**NbAl10W (P312): biaxial strain in the (0001) plane needed for a given density**

Goal: find the biaxial strain in the (0001) plane at which the density of NbAl10W (P312) reaches 4.759 g/cm³, within 0.010 g/cm³. Calculated with MACE-MPA-0 in MACE 0.3.16. The available settings are 0, +1, +2 and +3 %. Nothing in between can be run.

At +1 % the value is 4.835 g/cm³.
So far the value is too high. We know that stretching a crystal usually lowers its density. That points to +2 %, which gives 4.766 g/cm³.
Close enough to 4.759 g/cm³. Search done after two runs.